# Which biaxial strain in the (001) plane gives SiGe5N8 (Pm) the band gap we want?

The task is to find the biaxial strain in the (001) plane at which SiGe5N8 (Pm) has a band gap of 2.570 eV, within 0.020 eV, using LDA calculations in CP2K 2026.2. These values rest on structures that had already been relaxed with a different method, r2SCAN. The search is confined to -1.5, -0.75, 0, +0.75 and +1.5 %, as these are the only settings at which runs can be made.

At 0 %, the starting point, the result is 2.675 eV. With the value too high and no direction yet known, the next calculation goes to +1.5 %. It returns 2.418 eV.

Drawing a straight line through the last two results points to roughly +0.61 %. The closest setting on offer, +0.75 %, yields 2.558 eV. Close enough: the search is complete.